**Finding the strain along [100] under uniaxial stress at which Ga2In2AsP3 (Pmm2) has the desired volume per atom**

This search concerns Ga2In2AsP3 (Pmm2): which strain along [100] under uniaxial stress brings its volume per atom to 23.037 Å³, within 0.020 Å³? Each run is a calculation with LDA in CP2K 2026.2. Runs can be carried out at the following settings only: -2, -1, 0, +1 and +2 %.

The search begins at 0 %, with a result of 22.829 Å³. As stretching a crystal usually gives it more volume, and the present result is too low, the setting +2 % lies on the appropriate side. Its run gives 23.048 Å³. The result lies within the tolerance of the target value, so the search is complete after two runs. An interpolation between the runs places the exact target of 23.037 Å³ at about +1.90 %.